The goal is a density of 7.3 g/cm³, within 0.4 g/cm³, among 12 crystals of two elements. Each candidate is calculated in turn, using PBE in VASP. The table below lists the mean atomic mass of each candidate, which is already known.

| candidate | structure | mean atomic mass (u) |
|---|---|---|
| Al2Cu | I4/mcm | 39 |
| AlAs2 | P6/mmm | 59 |
| AgI6 | Fm-3m | 124 |
| Ba7O | Fm-3m | 122 |
| Mg5Se2 | P-3m1 | 40 |
| SiC | Pbam | 20 |
| WS2 | rutile | 83 |
| Pr2B | Cmcm | 98 |
| ScCl | P4/mmm | 40 |
| W2I | antifluorite | 165 |
| Ta3N | P-6m2 | 139 |
| RbN | I4/mmm | 50 |

The choice is guided by earlier results for crystals of two elements: where the mean atomic mass is higher, the density is mostly higher as well.

First up is ScCl: 3.8 g/cm³.

Since the result falls short, the next pick has a higher mean atomic mass: WS2 at 83 u, yielding 7.4 g/cm³.

The search is therefore over: this crystal meets 7.3 g/cm³.